SiGe (zinc blende): matching a target in-plane stress by varying the biaxial strain in the (001) plane

We searched for the biaxial strain in the (001) plane that gave SiGe (zinc blende) an in-plane stress of -0.8 GPa, within 0.2 GPa. The calculations used LDA in CP2K. The available settings were -1, -0.5, +0.5 and +1 %. No others could be used.

At +0.5 %, the first run gave 0.8 GPa. So far the result was too high. It is known that more stretching needs more tensile stress. That pointed to -1 % as the next setting. The run gave -1.7 GPa. A linear estimate put the target at about -0.46 %. The next run used -0.5 %, the nearest setting. Result: -0.8 GPa. With -0.8 GPa at -0.5 %, the target was met. In total we made three runs.